# Matching a target elastic constant C11 within a set of crystals that contain scandium

We search 12 crystals that contain scandium for an elastic constant C11 of 452 GPa, within 10 GPa, and calculate the elastic constant C11 for one candidate at a time with r2SCAN+rVV10 in VASP. The table below lists the volume per atom for each candidate, taken from earlier calculations.

| candidate | volume per atom (Å³) |
|---|---|
| ScN (rock salt) | 11.4 |
| ScS (NiAs type) | 17.9 |
| ScGa3 (Cu3Au type) | 16.7 |
| ScPd3 (Cu3Au type) | 15.6 |
| ScTe (NiAs type) | 25.5 |
| Sc2Te2Se (R-3m) | 27.6 |
| ScGaN2 (R-3m) | 10.4 |
| BaScO2F (P4/mmm) | 14.4 |
| ScSe (NiAs type) | 20.5 |
| ScPt3 (Cu3Au type) | 15.7 |
| ScIn3 (Cu3Au type) | 22.4 |
| Sc3PbB (Pm-3m) | 20.4 |

For crystals that contain scandium, earlier results link a larger volume per atom to a lower elastic constant C11 in most cases, and this guides the choice. We start with ScTe, whose elastic constant C11 comes out at 100 GPa. With the result below the target, we turn to a smaller volume per atom. The candidate ScGaN2 has a volume per atom of 10.4 Å³ and gives 449 GPa. This matches 452 GPa within the tolerance, so the search ends here after two runs.